We search 10 crystals of space group Imm2 for a minimum direct gap of 0.52 eV, within 0.10 eV, with one PBE calculation in VASP per candidate. The table lists the volume per atom of each candidate from previous calculations.

```
candidate   volume per atom (Å³)
Zn4HgTe5                   30.84
Al5Sb2As2P                 25.42
AlIn4AsP4                  25.76
Al2B3PN4                    8.90
NaLaZr2O6                  13.77
Al2Ga3AsP4                 21.39
CaHfAl2O6                  10.20
Y2Sc3Ga2N7                 12.06
KLaZr2O6                   14.20
Sc4AlIn2N7                 11.59
```

Among crystals of space group Imm2, a larger volume per atom has mostly gone with a smaller minimum direct gap in earlier results. The choice is guided by this.

The first candidate, Sc4AlIn2N7, gives 1.13 eV. Too high. The next candidate has a larger volume per atom: KLaZr2O6, at 14.20 Å³, gives 3.70 eV. The result for KLaZr2O6 runs against the rule of thumb and lies further from the target, so more than the volume per atom matters. We continue. Since the result is too high, we turn to a larger volume per atom and take Zn4HgTe5 (30.84 Å³). It gives 0.53 eV. This crystal matches the target of 0.52 eV within tolerance and is the one sought, found after three runs.